Here the search runs over 10 crystals that contain lanthanum: the aim is a density of states near the Fermi level of 1.3 states/eV per atom, within 0.1 states/eV per atom, and each candidate is calculated on its own with r2SCAN in VASP 6.6.1. The crystal structures had already been relaxed with PBEsol before these calculations were made. Each candidate comes with a known mean atomic mass, listed here:

\begin{tabular}{lrr}
\hline
candidate & structure & mean atomic mass (u) \\
\hline
LaCoO3 & Imma & 49.17 \\
KLaHfNbO6 & F-43m & 54.54 \\
La2Sc2SiPb & I4mm & 100.50 \\
LaSi & Pnma & 83.50 \\
La2Sc2SiSn & I4mm & 85.75 \\
La2Sc2SiGe & I4mm & 78.07 \\
LaFeS3 & cubic perovskite & 58.19 \\
LaVO3 & cubic perovskite & 47.57 \\
LaRh2B2C & I4/mmm & 63.06 \\
La2TiFeSe6 & Fm-3m & 85.54 \\
\hline
\end{tabular}

Among crystals that contain lanthanum, a higher mean atomic mass has usually gone hand in hand with a higher density of states near the Fermi level. That pattern steers the search.

Beginning with LaFeS3, we obtain a density of states near the Fermi level of 0.6 states/eV per atom.

The last result is too low. Going to a higher mean atomic mass means La2Sc2SiSn, with 85.75 u, and its result is 1.2 states/eV per atom.

With that result, the search has found its crystal, after two runs.